The mean nearest-neighbour distance of GaCuO2 (Cmc2_1) as a function of pressure: work so far

The question for GaCuO2 (Cmc2_1) is at which pressure its mean nearest-neighbour distance reaches 1.891 Å, within 0.001 Å. We answer it with PET-OMat-S calculations in UPET 0.3.1. Only the settings 0, 2.5, 5, 7.5 and 10 GPa are available for runs.

At 5 GPa, the starting point, the result is 1.876 Å. Our current value was too low. Physics helps here: pressure usually brings the atoms closer together. That fixes the side of the next setting, 2.5 GPa, and the run there gave 1.883 Å. The last two runs define a straight line that crosses the target at about −0.4 GPa. At 0 GPa, the closest setting we can use, the result is 1.891 Å. This lies close enough to the target value of 1.891 Å, so no further runs are needed.